For CuInS2 (I-42d), the biaxial strain in the (001) plane that gives a minimum direct gap of 1.32 eV, within 0.01 eV, is sought with N12-SX calculations in VASP. The search is limited to runs at 0, +1, +2 and +3 %.

The search starts at 0 % and gets 1.37 eV. The first run used the extreme setting and gave a value that is too high, so only settings on one side remain. The next is +2 %, which gives 1.28 eV. A straight line through the last two runs reaches the target at about +1.1 %. The nearest available setting, +1 %, gives 1.32 eV. That is close enough to 1.32 eV, within tolerance, so no further run is made.